We search 10 films with (100) faces for one with an ionisation energy of 5.4 eV within 0.1 eV, calculating ionisation energy with PBEsol in GPAW for one candidate at a time.

Earlier calculations give the band gap of each candidate:

\begin{tabular}{lrrr}
\hline
candidate & crystal structure & film & band gap (eV) \\
\hline
SiGe4Sn(100) & Imm2 & 8.2 Å, H-capped & 0.7 \\
BaMgGe(100) & P4/nmm & 4.6 Å & 0.3 \\
Mg3ZnSnO5(100) & – & 9 Å, Sn at the surface & 0.8 \\
AgAuS(100) & Cmcm & 8.9 Å & 1.0 \\
Al2In3As5(100) & Imm2 & 6.3 Å & 0.4 \\
HfSnS4(100) & P2\_1 & 12.4 Å & 0.6 \\
In2CuAgS4(100) & I-4 & 5.6 Å & 0.9 \\
HfTiO4(100) & Pmma & 5.8 Å & 2.3 \\
Ge5C(100) & I-4m2 & 3.7 Å, H-capped & 0.5 \\
Al2B3N5(100) & C2 & 6.3 Å & 3.3 \\
\hline
\end{tabular}

For films with (100) faces, a higher ionisation energy is mostly found together with a larger band gap, according to earlier results. Candidates are chosen accordingly.

1. The first candidate, In2CuAgS4(100), gives an ionisation energy of 5.1 eV.
2. The value falls short of the target. AgAuS(100), whose band gap is larger at 1.0 eV, is calculated next. It gives 5.5 eV.

As this result lies within tolerance of the target value, this crystal is the one sought.